## Search over biaxial strain in the (100) plane for a target maximum zone-centre phonon frequency without LO shift of GaCd2CuS4 (I-42m)

At which biaxial strain in the (100) plane does the maximum zone-centre phonon frequency without LO shift of GaCd2CuS4 (I-42m) reach 312 cm⁻¹, within 1 cm⁻¹? Calculations with PBE in the unnamed plane-wave code answer this. The available settings are limited to -3.6, -2.4, -1.2 and 0 %.

The search starts at 0 %. The result is 306 cm⁻¹.

At the extreme setting of the first run, the value is too low. This leaves settings on one side only. The search moves to −2.4 %. It gives 316 cm⁻¹.

A linear estimate from the last two runs puts the target at about −1.4 %. The closest setting on offer is −1.2 %. It gives 311 cm⁻¹.

This meets the target of 312 cm⁻¹. The search took three runs.